A crystal with a chosen band gap among crystals that contain scandium

Task: among 12 crystals that contain scandium, find one with a band gap of 4.208 eV, within 0.200 eV. Method: WC. Program: GPAW 26.7.0. One candidate per run. The structures used here come from a relaxation with PBEsol. That step came first. Each candidate's mean atomic mass is already available:

```
candidate    structure  mean atomic mass (u)
MgScGa3CdO8        R3m                    37
ScGaN2           P-3m1                    36
ScRuBi2O6           R3                    66
ScGa3O6             R3                    35
LuScTa2O8           P2                    59
Sc4AlInN6           Pm                    34
ScCdSbS            R3m                    78
ScCu         CsCl type                    54
Sc2Ta2Al3       P6/mmm                    76
Sc2O3             R-3c                    28
Sc3InN4          Pm-3m                    38
Sc2ZnSnN4           Pm                    41
```

Earlier data on crystals that contain scandium: mean atomic mass and band gap mostly move in opposite directions. So a higher mean atomic mass points to a smaller band gap. This guides the selection. Run 1 is for Sc2ZnSnN4. It gives 0.791 eV. Too low. So the next candidate has a lower mean atomic mass. This is Sc2O3, at 28 u. Result: 4.178 eV. It meets the target of 4.208 eV within the tolerance. The search stops after two runs.